Search among films that contain gallium for a set ionisation energy

The search covers 11 films that contain gallium, and ends when a candidate with an ionisation energy of 6.293 eV, within 0.100 eV, is found. Each PBE calculation is done in VASP. These calculations start from structures that had already been relaxed with LDA. For reference, the table below lists the band gap of every candidate from previous calculations.

| candidate | crystal structure | film | band gap (eV) |
|---|---|---|---|
| AlGaO3(001) | C2/m | 11.0 Å | 1.7 |
| AlGaSbAs(11-20) | P3m1 | 4.1 Å | 1.6 |
| GaInSb2(11-20) | R3m | 4.4 Å | 1.1 |
| BeGaAgS3(100) | P-1 | 14.6 Å | 0.9 |
| RbGaF4(100) | I-4m2 | 14.8 Å | 4.9 |
| GaAlAs2(010) | Cm | 9.9 Å | 1.4 |
| GaInN2(11-20) | – | 8 Å, In at the surface | 0.8 |
| AgGaS2(110) | I-42d | 4.0 Å | 2.6 |
| RbGaClF3(100) | – | 7 Å, Cl at the surface | 5.2 |
| RbGaHF3(100) | – | 7 Å, H at the surface | 6.0 |
| Y2Ga5In3N10(11-20) | – | 8 Å, Y at the surface | 1.3 |

In earlier results for films that contain gallium, those with a larger band gap have mostly had a higher ionisation energy. This trend, which holds for films that contain gallium, is used to guide the choice. The first candidate is GaInSb2(11-20), with an ionisation energy of 4.769 eV. This is too low, so a crystal with a larger band gap is tried next: AgGaS2(110), whose band gap is 2.6 eV. It gives 6.259 eV. This is the crystal that matches 6.293 eV, so the search finishes here.